PET-OMat-S calculations in UPET are run on 12 crystals of space group C2/m that contain copper, one at a time, until one shows a bulk modulus of 152.23 GPa within 3.00 GPa. The formation energy of every candidate is known from earlier calculations and listed below.

| candidate | formation energy (eV/atom) |
|---|---|
| Ni2Cu3 | 0.016 |
| Al3Ni2Cu3 | -0.291 |
| Ni2Cu5 | 0.010 |
| Al4Cu5Ir | -0.234 |
| Al5Cu4Au | -0.250 |
| V2Co3Cu3 | 0.005 |
| Co2Cu | 0.099 |
| Cu3Ru | 0.198 |
| Ni3Cu4 | 0.021 |
| Co2Cu4Ag | 0.183 |
| InCuSe2 | -0.271 |
| NiCu7 | -0.001 |

Earlier results for crystals of space group C2/m that contain copper show that those with a higher formation energy mostly have a higher bulk modulus. This guides the choice.

1. Al5Cu4Au is calculated first and gives 109.73 GPa.
2. The value is too low. Moving to a higher formation energy, we take NiCu7, whose formation energy is -0.001 eV/atom, and obtain 151.69 GPa.

This crystal is the one that was looked for, so the search ends after two runs.